The pressure at which Ta2NbW2C5 (R-3m) reaches the density I was after

For Ta2NbW2C5 (R-3m), I searched for the pressure that sets its density to 13.80 g/cm³, within 0.02 g/cm³, using PBEsol in VASP. Only the following settings could be computed: 0, 2.5, 5, 7.5 and 10 GPa.

I started at 0 GPa and got 13.71 g/cm³. So far the value was too low. It is well established that pressure raises the density, so the next setting to try was 5 GPa, and it gave 13.90 g/cm³. Fitting a straight line to the last two runs points to about 2.4 GPa. The nearest setting, 2.5 GPa, gives 13.80 g/cm³. That result lies within the tolerance, so three runs were all it took.

Here is the full record of those runs, in the order they were made.

```
pressure (GPa),density (g/cm³)
0,13.71
5,13.90
2.5,13.80
```